The question here is at which share of Ge replaced by Sn the mean nearest-neighbour distance of GeS2 (I-42d) comes to 2.4079 Å, to within 0.0090 Å. Calculations with PBEsol in the unnamed plane-wave code are used to find it. Only the following settings can be computed: 0, 25, 50, 75 and 100 %.

We start with 25 % and obtain 2.2425 Å. We are too low so far, but one point alone does not show the direction. A run at 0 % gives 2.2317 Å. We moved the wrong way, and the next run is at 50 %, on the other side. It yields 2.2577 Å. That step helped, though not enough, so we continue to 75 %. The result there is 2.3331 Å. By a linear estimate through the last two runs, the target lies near 100 %. The run at 100 %, the nearest available setting, gives 2.4121 Å. This is within the tolerance, so the search ends here.